Which thickness of a film with (11-20) faces gives Ga2CS (R3m) a mean nearest-neighbour distance of 2.0175 Å? The tolerance is 0.0006 Å. Runs with PET-OMAD-S in UPET 0.3.1 settle this. Runs are available only at the following settings: 5.3, 7, 8.8 and 10.5 Å.

Starting at 7 Å gives a value of 2.0187 Å. The value is too high. One run gives no direction. The second run, at 8.8 Å, yields 2.0303 Å. The value moved away from the target. A run at 5.3 Å, on the other side, is made next. Its result is 2.0173 Å. The result matches the target of 2.0175 Å within the tolerance. The search stops after three runs.

The table below lists all runs in the order in which they were made.

```
thickness (Å),mean nearest-neighbour distance (Å)
7,2.0187
8.8,2.0303
5.3,2.0173
```